Target: a minimum direct gap of 1.6 eV, within 0.1 eV. Candidates: 10 crystals that contain lead. Each is calculated in turn with LDA in SIESTA 5.4.2. Before these calculations, all structures had been relaxed with PBE.

For every candidate, the mean atomic mass is already known. It is listed below.

| candidate | structure | mean atomic mass (u) |
|---|---|---|
| Sr2HfPbO6 | P4/mmm | 65.69 |
| SnPbSeS | R3m | 109.24 |
| HfAl2PbO6 | P-3m1 | 53.56 |
| Pb6Te2SeS3 | P2/m | 139.46 |
| Cs2GePbI6 | P4/mmm | 130.71 |
| CaSn2PbO6 | P4/mmm | 58.07 |
| HgSnPb4Se6 | P-3m1 | 135.16 |
| HgSnPb4Te6 | P-3m1 | 159.47 |
| ZrPbS3 | Pnma | 78.92 |
| HgSnPb4S6 | P-3m1 | 111.70 |

For crystals that contain lead, earlier results indicate that the minimum direct gap is mostly smaller where the mean atomic mass is higher. The search uses this to decide which candidate to try.

1. The search starts with HgSnPb4S6. The result is 0.4 eV.
2. This is too low. The next candidate is HfAl2PbO6, whose mean atomic mass is lower, at 53.56 u. It gives 1.6 eV.

This is the one that was looked for, with the target of 1.6 eV met.